## Finding a wanted bulk modulus among crystals that contain fluorine

Using SIESTA with PW91, we go through 12 crystals that contain fluorine, one at a time, to find a bulk modulus of 85 GPa within 1 GPa.

For each candidate, the volume per atom is known from earlier calculations and appears below.

```
candidate         structure  volume per atom (Å³)
CsCaF3     cubic perovskite                19.029
InH2F                P4/mmm                15.817
Cs2NaInF6             Fm-3m                18.428
ScH2F                P4/mmm                15.284
CsF               rock salt                27.751
GaH2F                P4/mmm                12.006
LiZnAlF6               P312                10.482
KF                rock salt                19.722
CsHgF3     cubic perovskite                20.054
Cs2CaHgF6             Fm-3m                19.464
RbF               rock salt                23.329
CsRbZrF6               P3m1                18.703
```

Earlier results give us a hint for crystals that contain fluorine. Those whose volume per atom is larger mostly have a bulk modulus that is lower, so we pick candidates with that in mind.

First up is CsRbZrF6. Its bulk modulus is 30 GPa.

The value falls short, so we look for a smaller volume per atom. GaH2F has 12.006 Å³ and gives 63 GPa.

That is too low, so the next candidate should have a smaller volume per atom: LiZnAlF6, with 10.482 Å³. It gives 85 GPa.

That matches the target of 85 GPa, so this is the crystal we were looking for, found after three runs.